For ZrHfMoN3 (P3m1) I look for the biaxial strain in the (0001) plane that brings the in-plane stress to 6.64 GPa within 1.00 GPa. The runs are LDA calculations done in VASP. Calculations can be done at -2.4, -1.2, +1.2 and +2.4 % and at no other settings.

I start at -1.2 % and obtain -7.20 GPa.

Because more stretching needs more tensile stress, a value that is too low tells me which side to search. I choose +2.4 % and obtain 12.22 GPa.

The linear estimate through the last two points is +1.4 %. Taking the nearest available setting, +1.2 %, I obtain 6.31 GPa.

So +1.2 % is the answer, with 6.31 GPa, reached in three runs.